### Search among crystals that contain samarium by volume per atom

This section searches 11 crystals that contain samarium for one with a volume per atom of 12.0 Å³, within 0.8 Å³, calculating one candidate at a time with PBEsol in the unnamed plane-wave code. For each candidate, the table gives the known mean atomic mass.

| candidate | structure | mean atomic mass (u) |
|---|---|---|
| NdSm | NiAs type | 147 |
| SmCoAsF | P4/nmm | 76 |
| Sm2NbVO8 | I-4 | 48 |
| Ba2SmCu3O7 | Pmmm | 56 |
| SmClO | P4/nmm | 67 |
| SmCoSbF | P4/nmm | 88 |
| SmY | NiAs type | 120 |
| Li2NdSm | Heusler | 77 |
| SmGd | NiAs type | 154 |
| SmCoPF | P4/nmm | 65 |
| PrSmO3 | P2/m | 68 |

In earlier results for crystals that contain samarium, those with a higher mean atomic mass were mostly the ones with a larger volume per atom. This is used to pick the next candidate.

The first candidate is PrSmO3, with a volume per atom of 14.2 Å³. Since the result is too high, the next candidate has a lower mean atomic mass. Ba2SmCu3O7, with 56 u, gives 13.1 Å³. For Sm2NbVO8, chosen for its lower mean atomic mass of 48 u after a result that was too high, the calculation gives 12.5 Å³. That is close enough to 12.0 Å³, so the search stops after three runs.